Problem: at which strain along [0001] under uniaxial stress does the mean nearest-neighbour distance of AlCuO2 (P6_3/mmc) reach 1.8649 Å, within 0.0040 Å? Calculations with PBEsol in SIESTA 5.4.2 answer this. The calculations are restricted to the settings -4.5, -3, -1.5 and 0 %.

Starting at -1.5 % gives 1.8529 Å.

The current result is too low. It is known that stretching a crystal usually moves its atoms apart. The search therefore moves to 0 %, which yields 1.8715 Å.

The search ends without a match. The neighbouring settings -1.5 % and 0 % give results on either side of 1.8649 Å, and both lie outside the tolerance. The nearer of the two is 0 % (1.8715 Å). Linear interpolation places the target at about -0.5 %.